This search covers 15 crystals that contain lanthanum. The target minimum direct gap is 1.635 eV, within 0.100 eV. Candidates are calculated one after the other with PBEsol in Quantum ESPRESSO. The formation energy of every candidate is known from earlier calculations:

| candidate | structure | formation energy (eV/atom) |
|---|---|---|
| LaScAlBiO6 | Pm | −2.7311 |
| KLaHf2O6 | Amm2 | −3.3560 |
| La2AlGaO6 | R-3 | −3.0937 |
| LaGaO3 | Pnma | −2.7846 |
| Ba2LaTaO6 | C2/m | −3.1720 |
| La2TiZnO6 | Fm-3m | −2.9752 |
| LiLa4GaO8 | C2/m | −3.0589 |
| LaAlAg2O4 | C2/m | −1.9243 |
| SrLaAlO4 | I4mm | −3.2623 |
| LaAlO3 | P-6m2 | −2.7489 |
| La2MoO6 | I-42m | −2.9277 |
| NaLaZn2Cd2P4 | Pm | −0.5051 |
| LaScO3 | cubic perovskite | −3.4382 |
| LaYO3 | P-6m2 | −3.3291 |
| LaScSi2O7 | C2 | −3.2612 |

The choice uses a trend seen before in crystals that contain lanthanum. Crystals of this kind with a higher formation energy mostly have a smaller minimum direct gap.

Run 1 is for NaLaZn2Cd2P4. It gives 0.699 eV. Too low. So the next candidate has a lower formation energy. This is LaAlAg2O4, at −1.9243 eV/atom. Result: 1.698 eV. The result is within the tolerance. This crystal is the answer. The search took two runs.